Using CP2K with PBE, we calculate the ionisation energy of 13 films that contain niobium, one at a time, until one reaches 5.77 eV within 0.20 eV. Structural relaxation was done separately, with PBEsol.

Earlier calculations give the band gap of each candidate, listed below.

```
candidate	crystal structure	film	band gap (eV)
Cs2NbCuSe4(100)	Fddd	5.7 Å	0.2
ScNbO4(001)	P2/c	5.1 Å	2.8
Li2NbBiO6(11-20)	R-3	5.2 Å	1.4
YNbSN2(11-20)	P-6m2	5.5 Å	1.1
NbSeBr(001)	F-43m	10.3 Å	0.2
Li2TaNbO6(010)	Amm2	6.6 Å	4.0
NbNO(001)	P2_1/c	7.6 Å	1.7
YNbO4(001)	P2_1	10.6 Å	2.6
Na2TaNbO6(11-20)	R-3	5.5 Å	3.5
NbAlO4(100)	C2/m	11.6 Å	3.3
NaNbO3(11-20)	R3c	8.2 Å	2.8
Nb2O5(010)	Pmmn	12.9 Å	1.2
NbCuO3(11-20)	R-3c	10.3 Å	0.9
```

Earlier results for films that contain niobium show that those with a larger band gap mostly have a higher ionisation energy, which guides our choice among them.

The first candidate is Li2NbBiO6(11-20), with an ionisation energy of 6.89 eV.

The result is above the target. Next is Cs2NbCuSe4(100), with a smaller band gap of 0.2 eV, giving 3.81 eV.

Drawing a straight line through the latest two results gives a band gap of about 1.0 eV. We calculate NbCuO3(11-20) (0.9 eV) and obtain 5.65 eV.

This is the crystal we were after, which completes the search.